Adjustment of biaxial strain in the (001) plane to set the minimum direct gap of BeTe (zinc blende)

The aim was to find the biaxial strain in the (001) plane at which the minimum direct gap of BeTe (zinc blende) reached 3.438 eV, within 0.008 eV. This was answered with PBE calculations in Quantum ESPRESSO. The structures used here came from an earlier relaxation with PBEsol. The set of settings was fixed in advance at 0, +0.75, +1.5 and +2.25 %, so runs could be made at these values only.

A first run at 0 % gave 3.606 eV.

After the first run at an extreme setting gave a value that was too high, the search was limited to settings on one side. The result for +0.75 % was 3.545 eV.

A linear estimate from the last two runs put the target at about +2.07 %. The run was made at +2.25 %, the nearest available, and gave 3.438 eV.

This was within the tolerance, and the search ended after three runs.